**Target mean nearest-neighbour distance of CaSnBi2O6 (R-3): search over biaxial strain in the (0001) plane**

The mean nearest-neighbour distance of CaSnBi2O6 (R-3) is to reach 2.1556 Å, within 0.0005 Å, by choice of the biaxial strain in the (0001) plane. Runs use AM05 in VASP. Runs are possible only at the following settings: -1.5, -0.75, 0, +0.75 and +1.5 %.

The search starts at 0 %, with a result of 2.1583 Å. The current value is too high. It is known that stretching a crystal usually moves its atoms apart. The next setting is therefore -1.5 %, giving 2.1530 Å. Taking the last two runs as a straight line, the target falls at about -0.76 %. The closest setting available, -0.75 %, yields 2.1556 Å. This is within the tolerance. The search is complete after three runs.

All runs described above are listed below in the order in which they were made.

```
strain (%)  mean nearest-neighbour distance (Å)
0                                        2.1583
-1.5                                     2.1530
-0.75                                    2.1556
```